Which of 13 crystals of the Cu3Au type has an elastic constant C11 of 316.45 GPa, within 20.00 GPa? We calculate the elastic constant C11 for one candidate at a time, with PBE in SIESTA. Here is the formation energy of each candidate, as known from earlier calculations.

```
candidate  formation energy (eV/atom)
TaRu3                         -0.1950
Fe3Ag                          0.3424
InAg3                         -0.0266
AlAu3                         -0.1895
Zn3Mo                         -0.0781
TaIr3                         -0.6924
VZn3                          -0.0863
Al3Co                         -0.2071
MnPt3                         -0.3848
ZnAu3                         -0.1414
Al3Ag                          0.0262
Ti3Ag                          0.0940
NbIr3                         -0.6280
```

For crystals of the Cu3Au type, earlier results link the two properties: when the formation energy is higher, the elastic constant C11 is mostly lower. We choose candidates with this in mind.

1. First we calculate ZnAu3. We get 145.69 GPa.
2. This is too low. So we pick a crystal with a lower formation energy: MnPt3, with -0.3848 eV/atom. It gives 288.21 GPa.
3. Below the target. Next comes NbIr3, with a lower formation energy of -0.6280 eV/atom. It gives 511.22 GPa.

Compare the remaining candidates with the range from -0.6280 eV/atom to -0.3848 eV/atom. The results so far and the search rule put the wanted formation energy inside this range. No untried candidate lies inside it. The search therefore ends without a result. Of the crystals computed, MnPt3 gives the closest value, 288.21 GPa.